## SiGe (wurtzite): the share of Si replaced by Sn required for a prescribed longitudinal speed of sound

For SiGe (wurtzite), we searched for the share of Si replaced by Sn yielding a longitudinal speed of sound of 6.56 km/s within 0.10 km/s, with each run calculated at the r2SCAN level in the unnamed plane-wave code. Runs can be carried out only at 0, 33.3, 50, 83.3 and 100 %, with no intermediate settings.

At 83.3 %, the initial run returns 4.53 km/s. This falls below the target, so a second run at 100 % was needed to see which way to proceed, and it gives 4.31 km/s. The value moved away from the target. Going in the opposite direction, to 33.3 %, gives 5.58 km/s. The last step went in the right direction but not far enough, so we continued further to 0 %, which gives 6.57 km/s. The result lies close enough to 6.56 km/s to fall within the tolerance, and no further runs are needed. Interpolation between the runs places the setting for exactly 6.56 km/s at roughly 0.3 %.